Selecting from crystals of three elements by volume per atom

Among 13 crystals of three elements, a crystal with a volume per atom of 22.21 Å³, within 0.50 Å³, was sought. Candidates were calculated one after another with PBE in VASP. The search made use of the mean atomic mass, known for every candidate, as listed in the following table.

```
candidate          mean atomic mass (u)
Y3Ga10Fe (Pmmm)                   72.84
KTaO3 (R-3)                       53.61
Nb4Ni2B (Fd-3m)                   71.40
CaHgP (P-62m)                     90.55
SrZrO3 (P4/mbm)                   45.37
CrSi3P3 (P2_1)                    32.74
CuSbSe2 (Pnma)                    85.81
AlCuO2 (R3m)                      30.63
Ga2Ni21B6 (Fm-3m)                 49.55
NiAgMo2 (Pmm2)                    89.62
Y3Co2Ge2 (Pbcm)                   75.69
Mg2Cu3O5 (C2/m)                   31.92
Co2CuTe4 (spinel)                 98.83
```

In selecting candidates, I relied on the trend found earlier for crystals of three elements: those with a higher mean atomic mass mostly showed a larger volume per atom. The search began with SrZrO3, which gave 14.23 Å³. The value fell short of the target, and NiAgMo2, whose mean atomic mass of 89.62 u was higher, was calculated next. It gave 14.90 Å³. Since the result was too low, the next candidate was chosen with a higher mean atomic mass. This was Co2CuTe4 (98.83 u), which gave 22.27 Å³. This crystal therefore matched the target of 22.21 Å³, and the search was complete after three runs.